# Setting the pressure for a target shear modulus in AlIr (CsCl type)

For AlIr (CsCl type), the goal is a shear modulus of 103.6 GPa, with a tolerance of 0.9 GPa. The setting to vary is the pressure, and each run is a PBEsol calculation in Quantum ESPRESSO 7.5. The available runs cover 0, 2.5, 5 and 10 GPa and nothing in between.

The first run, at 10 GPa, gives 116.8 GPa. The search began at one boundary of the settings, where the value proved too high. Moving to the only side left, it tries 2.5 GPa and finds 103.3 GPa. This lies close enough to the target to end the search. Between the runs, interpolation puts the exact value of 103.6 GPa at about 2.67 GPa.